For Ge4Sn3Te3Se4 (R3m), we look for the biaxial strain in the (0001) plane at which the mean nearest-neighbour distance comes to 2.8561 Å, within 0.0020 Å. Each run is a calculation with PBEsol in VASP. Calculations are available only at the following settings: 0, +0.8, +1.6 and +2.4 %.

Our starting point is 0 %, which gives 2.8457 Å. The value so far is too low. Since stretching a crystal usually moves its atoms apart, the next setting should lie on the side this indicates, so we try +0.8 %. It gives 2.8573 Å. That is close enough to 2.8561 Å, and the search stops after two runs.